A target band gap among crystals that contain nitrogen

Which of 11 crystals that contain nitrogen has a band gap of 2.288 eV, within 0.100 eV? The band gap is calculated for one candidate at a time, with optB88-vdW in CP2K. Structure relaxation was done earlier, with PBEsol.

The mean atomic mass is already available for each candidate. It is shown in the table.

```
candidate          mean atomic mass (u)
TiMoN (Imma)                         53
YGa2InN4 (R3m)                       50
Sc5AlN6 (P2/m)                       28
HfTi2N3 (P-3m1)                      53
GaCN2 (P6_3/mmc)                     27
RuMoN2 (P6_3/mmc)                    56
AlN (wurtzite)                       20
Ti2CN (Pmmn)                         30
Al2GaBN4 (P3m1)                      24
YAl5N6 (P2/m)                        26
Ge3N4 (P31c)                         39
```

Earlier results for crystals that contain nitrogen suggest a rule. A higher mean atomic mass mostly comes with a smaller band gap. Candidates were chosen with this in mind.

1. The first candidate is AlN. Its band gap is 4.430 eV.
2. This exceeds the target. Ge3N4 is chosen next, since its mean atomic mass of 39 u is higher. The result is 2.348 eV.

This crystal is the one sought. The search needed two runs in total.